At what biaxial strain in the (100) plane is the density of SiGeAs2O (Cc) equal to 4.556 g/cm³, within 0.010 g/cm³? PET-MAD-S 1.6 calculations in UPET 0.3.1 give the answer. Calculations can be done at -3.6, -2.4, -1.2 and 0 % and at no other setting.

The search starts at 0 %, with a result of 4.254 g/cm³. -1.2 % comes next, because stretching a crystal usually lowers its density and the value so far is too low. It gives 4.349 g/cm³.

A straight line through the two latest runs points to about -3.8 %. The run at -3.6 %, closest to it, gives 4.552 g/cm³. This meets the target of 4.556 g/cm³ within the tolerance, and the search ends after three runs.